Runs with r2SCAN in VASP determine at which pressure the longitudinal speed of sound of Te (P3_121) comes to 3.093 km/s, within 0.040 km/s. The available settings are limited to 0, 0.5, 1, 1.5 and 2 GPa.

At 0 GPa, the first run yields 2.313 km/s. With the value of the first run too low at the extreme setting, the search can proceed in one direction only. It continues with 1 GPa, giving 2.749 km/s. A linear estimate from the last two runs gives about 1.79 GPa. The closest setting available is 2 GPa, which yields 3.083 km/s. The result is within tolerance, which ends the search after three runs.